This section describes a search among 13 crystals that contain lead for a volume per atom of 37.7 Å³, allowing 0.9 Å³. Candidates are calculated one at a time with HISS in the unnamed plane-wave code. The mean atomic mass of each candidate is already known and is listed in the table below.

| candidate | structure | mean atomic mass (u) |
|---|---|---|
| CdAg2PbTeS3 | Cm | 94.89 |
| ZnCu2PbSe4 | I-4 | 89.44 |
| BaSrPb2O6 | Imm2 | 73.53 |
| BaCaPb4 | Pnma | 167.70 |
| Ba7CaPb16 | Pm | 179.86 |
| SiPb2O4 | I4/mmm | 72.35 |
| CaPb2 | Pnma | 151.49 |
| BaCa7Pb16 | Pm | 155.54 |
| BaPb2 | CdI2 type | 183.91 |
| Pb2Se3S | Fmm2 | 113.90 |
| CoSnPb | Ima2 | 128.28 |
| SnPb3Se4 | C2/m | 132.02 |
| SnPb3S4 | C2/m | 108.57 |

To guide the choice, we rely on earlier results for crystals that contain lead: in these, a higher mean atomic mass is mostly found together with a larger volume per atom.

1. We begin with BaCaPb4, whose volume per atom comes out at 33.9 Å³.
2. The result lies below the target, and we therefore turn to a crystal with a higher mean atomic mass: BaPb2, whose mean atomic mass is 183.91 u. It gives 37.6 Å³.

With 37.6 Å³, BaPb2 lies within the tolerance, and the search ends after two runs.